Among 12 crystals of space group P6_3/mmc, we look for one with a volume per atom of 15.7 Å³, within 0.4 Å³. The volume per atom is calculated with PBE using VASP 6.6.1, for one candidate after another. The table below gives the known mean atomic mass of each candidate.

```
candidate,mean atomic mass (u)
Ti3Se,56
ScAl4,31
CaIn2As2,84
GaAs,72
Si3F,26
AuSi3,70
KMgF3,24
Si2Sn,58
Li2H,5
ZrHf2Ge2,119
Ti2Cl,44
Ru2SiGe3,75
```

Earlier results for crystals of space group P6_3/mmc show that those with a higher mean atomic mass mostly have a larger volume per atom, and this guides the choice of candidates. Our first choice is Ru2SiGe3, and its volume per atom turns out to be 18.5 Å³. This is above the target. A lower mean atomic mass should help. Ti3Se has a mean atomic mass of 56 u, and its result is 16.0 Å³. Since the result lies within the tolerance of the target, this is the crystal we were searching for.